**A crystal with a target density among crystals of space group P-3m1**

Which of 11 crystals of space group P-3m1 has a density of 9.2 g/cm³, within 0.2 g/cm³? I worked through them one at a time with revPBE calculations in SIESTA 5.4.2.

These are the candidates and their mean atomic mass, which I already had.

| candidate | mean atomic mass (u) |
|---|---|
| TaVC2 | 63.98 |
| AlMoN2 | 37.74 |
| Sc2InN3 | 41.13 |
| TiMoN2 | 42.96 |
| RuMoN2 | 56.26 |
| CaMg2Ni3H9 | 18.26 |
| MgSc2C2 | 27.65 |
| Al2Cu | 39.17 |
| ScAlAg2O4 | 43.96 |
| CrMoN2 | 43.99 |
| CuAu2Pd3Sn6 | 124.08 |

I chose the next candidate using a trend from earlier results: for crystals of space group P-3m1, a higher mean atomic mass mostly means a higher density.

First I calculated Sc2InN3 and got 5.6 g/cm³.

That is too low. The next candidate has a higher mean atomic mass. It is TaVC2, at 63.98 u, and it gives 9.8 g/cm³.

A straight line through the last two results puts the target at a mean atomic mass of about 60.72 u. Of the candidates left, RuMoN2 comes nearest with 56.26 u, and it gives 9.2 g/cm³.

This crystal is the one I was searching for.